Determination of the biaxial strain in the (100) plane at which CuW (P4/nmm) attains a specified volume per atom

The aim is a volume per atom of 13.767 Å³ (tolerance 0.020 Å³) for CuW (P4/nmm), to be reached by adjusting the biaxial strain in the (100) plane. All runs are carried out with SIESTA at the PBEsol level. Calculations are available only at the settings -1.6, -0.8, 0, +0.8 and +1.6 %.

Starting at 0 %, the calculation yields 13.864 Å³.
So far the value is too high. It is known that stretching a crystal usually gives it more volume, and the search is therefore moved to -0.8 %, where 13.777 Å³ results.
The tolerance is met, and no further runs are needed. In all, two runs were made.